The task is to find, among 10 crystals that contain manganese, a crystal with a band gap of 1.4 eV, within 0.1 eV. Candidates are calculated one after another with HSE03 in VASP 6.6.1. The geometries entering these calculations come from an earlier relaxation with r2SCAN. Each candidate's mean atomic mass is available beforehand and is shown in the table.

```
candidate           mean atomic mass (u)
ZrMnO3 (R-3)                        38.8
TiMnO3 (R-3)                        30.2
MnBe3Se4 (P-43m)                    49.7
Mn3BeSe4 (P-43m)                    61.2
MnBeSe2 (P-4m2)                     55.5
MnGeO3 (R-3)                        35.1
Cs4MnNi3F12 (R-3m)                  49.5
MnSe (zinc blende)                  67.0
MnSnO3 (R-3)                        44.3
Sr3Mn2O8 (R-3m)                     38.5
```

Among crystals that contain manganese, a higher mean atomic mass has mostly been found together with a smaller band gap in earlier results. The search makes use of this.

The calculation for MnSnO3, the first candidate, yields 2.1 eV.

Too high. We move to a higher mean atomic mass and take MnBe3Se4, whose mean atomic mass is 49.7 u. The result is 2.5 eV.

This departs from the rule of thumb: MnBe3Se4 lies further from the target. The mean atomic mass is thus not the only factor, and the search proceeds. Since the value lies above the target, Mn3BeSe4 follows, with its higher mean atomic mass of 61.2 u. It yields 1.9 eV.

This is too high, so a crystal with a higher mean atomic mass is chosen next: MnSe, with a mean atomic mass of 67.0 u. It gives 1.4 eV.

With this value the target of 1.4 eV is met within the tolerance, and this crystal is taken as the one sought.